# Finding the biaxial strain in the (100) plane that gives LiAgBrCl (P4/mmm) a chosen band gap

I want to find the biaxial strain in the (100) plane at which LiAgBrCl (P4/mmm) has a band gap of 0.98 eV, within 0.01 eV. For this I use PBE in VASP 6.6.1. My calculations are limited to the following settings: -2.4, -1.2, 0, +1.2 and +2.4 %.

To start, I take 0 % and get 1.07 eV. The result lies above the target, and a second run is needed to find the direction. At −2.4 % it comes out at 0.98 eV. That is within the tolerance, so I stop here.